### Which biaxial strain in the (11-20) plane brings GaAsO4 (P3_121) to the set in-plane stress

The question is at which biaxial strain in the (11-20) plane the in-plane stress of GaAsO4 (P3_121) comes to 1.031 GPa, within 0.200 GPa. It is settled by MACE-MPA-0 calculations run in MACE. Calculations are available at -3, -1.5, +1.5 and +3 % and at no other settings.

A first calculation at -1.5 % yields -1.043 GPa. More stretching needs more tensile stress. With the current value too low, that points to +1.5 %, which gives 1.042 GPa. Close enough to 1.031 GPa, and the search stops here. By interpolation between the runs, the setting for exactly 1.031 GPa is about +1.48 %.